### Finding the biaxial strain in the (001) plane at which MgZn4O5 (I-4) reaches a target in-plane stress

In this section I look for the biaxial strain in the (001) plane that brings the in-plane stress of MgZn4O5 (I-4) to 1.0 GPa, within 0.2 GPa, with calculations done in MACE at the MACE-MPA-0 level. Only the settings -2, -1, +1 and +2 % were available for the runs.

I started with a run at −2 %, which gives −2.2 GPa. Physics gives a clear hint here: more stretching needs more tensile stress. With the value too low, the next setting to try was +1 %, and it produced 1.0 GPa. That is within the tolerance, so this run concluded the search.